The strain along [100] under uniaxial stress at which the mean nearest-neighbour distance of TiAg (P4/nmm) reaches 2.817 Å, within 0.001 Å, is determined from TPSS calculations performed with VASP. Runs could be performed at -1.5, -0.75, 0, +0.75 and +1.5 % only.

At +0.75 %, a value of 2.843 Å is obtained. The value obtained so far was too high. Since stretching a crystal usually moves its atoms apart, the search was moved to -0.75 %, where 2.830 Å was obtained. From a straight line through the two most recent results, the target is expected at about -2.25 %. At -1.5 %, the nearest available setting, 2.818 Å is obtained. The target of 2.817 Å is thus met within the tolerance, and no further runs were required.